# Searching crystals that contain bromine for a target effective hole mass

Among 9 crystals that contain bromine, one with an effective hole mass of 0.353 mₑ (tolerance 0.060 mₑ) is sought. Each candidate is calculated separately, r2SCAN in VASP 6.6.1. The table lists the band gap of each candidate, taken from earlier calculations.

```
candidate      structure  band gap (eV)
K5Br2Cl3            C2/m            5.3
Cs2Pb2Br5Cl       I4/mmm            2.1
Bi4Se4I3Br            Pm            1.8
CsPbBr2Cl         P4/mmm            2.1
Na3BrCl2           P-6m2            4.7
KLiBr2            P4/mmm            4.8
MgBrF           P6_3/mmc            4.7
CsSnI2Br            Pmmm            1.8
Cs2GeSnBr2Cl4     I4/mmm            0.7
```

The choice of candidates follows a trend seen earlier for crystals that contain bromine. Those with a larger band gap mostly have a larger effective hole mass.

1. Run 1, Cs2GeSnBr2Cl4: 0.079 mₑ.
2. To bring the value up, CsSnI2Br is chosen for its larger band gap (1.8 eV). Result: 0.311 mₑ.

The result is close enough to 0.353 mₑ, and the search ends with this crystal.